At which biaxial strain in the (0001) plane does GeSn2Se3 (P-3m1) reach a density of 5.900 g/cm³, to within 0.007 g/cm³? This is settled by PBE calculations run in VASP. Runs can be done at -2.25, -1.5, -0.75 and 0 % only.

A first run is made at 0 % and gives 5.805 g/cm³. With the value too low and the fact that stretching a crystal usually lowers its density, −1.5 % is the next setting to run. It yields 5.901 g/cm³. That is within tolerance, so the search stops here. For the record, interpolating between the runs puts exactly 5.900 g/cm³ near −1.484 %.